# Matching a desired density of states at the Fermi level within crystals that contain oxygen

Using VASP at the PBE level, we calculate the density of states at the Fermi level of 9 crystals that contain oxygen one at a time until a value of 0.204 states/eV per atom, within 0.020 states/eV per atom, is found. The volume per atom of each candidate, known from earlier calculations, is listed below.

```
candidate                  volume per atom (Å³)
LaCuO2 (P3m1)                             17.00
La2AlRuO6 (P4/mmm)                        11.84
Ba2TiRuO6 (P4/mmm)                        13.11
TiRuPb2O6 (I4/m)                          12.55
Sc2TiAlO6 (P4/mmm)                        10.60
Ba2ZrMnO6 (P4/mmm)                        13.70
V4Al2CO (P-3m1)                           11.81
RuPbO3 (cubic perovskite)                 12.66
VRuO4 (Cmmm)                              10.24
```

Earlier results for crystals that contain oxygen indicate that those with a larger volume per atom mostly have a lower density of states at the Fermi level, and this trend guides the choice of candidates. V4Al2CO is calculated first and gives 0.603 states/eV per atom. As this exceeds the target, a crystal with a larger volume per atom is chosen next: Ba2ZrMnO6, with 13.70 Å³, which gives 0.144 states/eV per atom. Joining the two most recent results with a straight line indicates a volume per atom of roughly 13.45 Å³. Ba2TiRuO6, at 13.11 Å³, is the closest remaining choice and returns 0.376 states/eV per atom. On the basis of the results obtained and the rule guiding the search, the sought crystal is expected to have a volume per atom between 13.11 Å³ and 13.70 Å³. None of the remaining untested candidates falls within this interval, and the search therefore ends without a match after three runs. The closest result was obtained for Ba2ZrMnO6, at 0.144 states/eV per atom.